The band gap of AlGaO3 (R3c) as a function of strain along [1-100] under uniaxial stress: locating a target value

At what strain along [1-100] under uniaxial stress does the band gap of AlGaO3 (R3c) reach 3.908 eV, to within 0.004 eV? We answer this with PBEsol calculations in the unnamed code. Calculations are available only at -1, -0.5, 0, +0.5 and +1 %, so the answer has to be one of these settings.

Starting at 0 %, we find 3.894 eV. The result lies below the target, and the direction is not yet known, so we add a run at -1 %. It gives 3.922 eV.

A straight line through the last two runs reaches the target at about -0.50 %. The nearest available setting is -0.5 %, which gives 3.909 eV. Since this is within the tolerance of the target value, the search is complete after three runs.